Which strain along [0001] under uniaxial stress gives MgZnO2 (P3m1) a uniaxial stress of 1.9 GPa, within 0.2 GPa, is determined here by calculations with PET-OMat-S in UPET. Runs could be performed at -1.5, -0.75, +0.75 and +1.5 % and at no other settings.

A first calculation at −1.5 % gives −1.6 GPa. Here the value was too low, and more stretching needs more tensile stress. The next setting chosen on that basis was +0.75 %, giving 0.9 GPa. Drawing a straight line through the last two results puts the target near +1.65 %, so the next run is at +1.5 %, the closest setting available. It gives 1.9 GPa. Since this is within the tolerance of the target value, the search was complete after three runs.

Listed below, in order of execution, are all the runs discussed so far.

```
strain (%),uniaxial stress (GPa)
-1.5,-1.6
0.75,0.9
1.5,1.9
```